To find the biaxial strain in its plane at which the film height of Mo2SeS3 (single layer) comes to 3.251 Å within 0.005 Å, we ran CHGNet 0.3.0 calculations in the chgnet package. Runs were only possible at -1.6, -0.8, 0, +0.8 and +1.6 %.

We started at −0.8 %, which gave 3.273 Å.

The value was above the target. Since the direction was not yet known, we tried 0 % next and got 3.249 Å.

This was close enough to 3.251 Å, which ended the search after two runs.

Interpolating between the runs put the exact value of 3.251 Å at about −0.067 %.